**Identifying a crystal of specified density among crystals that contain lithium**

Which of 11 crystals that contain lithium has a density of 5.3 g/cm³, to within 0.2 g/cm³? To answer this, candidates are calculated one after another with LDA in GPAW.

Known values of the mean atomic mass are listed for each candidate in the table below.

| candidate | structure | mean atomic mass (u) |
|---|---|---|
| Li2AuSn | F-43m | 82.39 |
| LiInGe | half-Heusler | 64.80 |
| RbLiS | P4/nmm | 41.49 |
| LiPtSi | half-Heusler | 76.70 |
| NaSrLiGeS4 | I-4 | 39.80 |
| LiVS2 | P-3m1 | 30.50 |
| LiMgP | half-Heusler | 20.74 |
| LiMgAs | half-Heusler | 35.39 |
| Li2PtSb | F-43m | 82.68 |
| LiAlTe2 | R-3m | 72.28 |
| LiMg2Sn | Cm | 43.56 |

The choice of candidates is guided by earlier results for crystals that contain lithium, in which a higher mean atomic mass mostly accompanies a higher density.

1. For RbLiS, the first candidate, the density comes out as 3.2 g/cm³.
2. The value is below the target. A higher mean atomic mass is therefore sought, and LiInGe (64.80 u) is calculated next, giving 5.4 g/cm³.

This result matches the target within the tolerance, so the crystal is the one being looked for. The search required two runs.